The question in this part is which of 9 crystals that contain oxygen has an effective electron mass of 0.197 mₑ, within 0.003 mₑ, where the effective electron mass is calculated for one candidate at a time with TPSS in VASP 6.6.1. These calculations start from crystal structures which had been relaxed with PBE beforehand. From earlier calculations, the minimum direct gap is available for every candidate, as shown in the following table.

| candidate | structure | minimum direct gap (eV) |
|---|---|---|
| MgScGaO4 | R3m | 3.249 |
| ZrHf2Pb3O9 | Pm | 2.853 |
| MgGeO3 | C2/c | 2.601 |
| ScAl2GaO6 | R3 | 4.629 |
| SrCaSn2O6 | P4/mmm | 1.439 |
| LuYAl2O6 | P-3m1 | 3.994 |
| Al3InO6 | R3 | 3.671 |
| LaYGa2O6 | P4/mmm | 3.175 |
| ScAl3O6 | P-3m1 | 4.201 |

Previous results for crystals that contain oxygen reveal a tendency for a larger minimum direct gap to accompany a larger effective electron mass, and the candidates were chosen with this in mind.

The first candidate is Al3InO6, whose effective electron mass comes out as 0.340 mₑ. Because the last result is too high, MgGeO3 was taken next, as its minimum direct gap of 2.601 eV is smaller, and the calculation gives 0.336 mₑ. The value is above the target, so the search moves to a candidate with a smaller minimum direct gap. This is SrCaSn2O6, whose minimum direct gap is 1.439 eV, and it gives 0.198 mₑ. This is close enough to the target of 0.197 mₑ, so this crystal is the one that was sought, found after three runs.